# Matching a desired effective hole mass within crystals of space group Pmn2_1

Calculations with SCAN in VASP 6.6.1 were performed for one candidate at a time, in order to identify among 9 crystals of space group Pmn2_1 one whose effective hole mass is 1.847 mₑ, within 0.060 mₑ. Earlier calculations have provided the minimum direct gap for each candidate. These values are given below.

| candidate | minimum direct gap (eV) |
|---|---|
| Al2AsP | 2.02 |
| InBAsP | 0.48 |
| SnSiO4 | 2.81 |
| TiSiO4 | 2.00 |
| Al2SbAs | 1.11 |
| In2AsP | 0.44 |
| Ga2AsP | 1.14 |
| GaAgHg2S4 | 0.51 |
| ZrSiO4 | 3.07 |

In the search, use was made of the tendency, seen in earlier results for crystals of space group Pmn2_1, of a larger minimum direct gap to go mostly with a larger effective hole mass. The calculation for Al2SbAs, taken first, gave 0.331 mₑ. Too low a result led to the choice of a crystal with a larger minimum direct gap, namely ZrSiO4 (3.07 eV), which yielded 1.838 mₑ. The search was accordingly concluded, this crystal being the one that was looked for.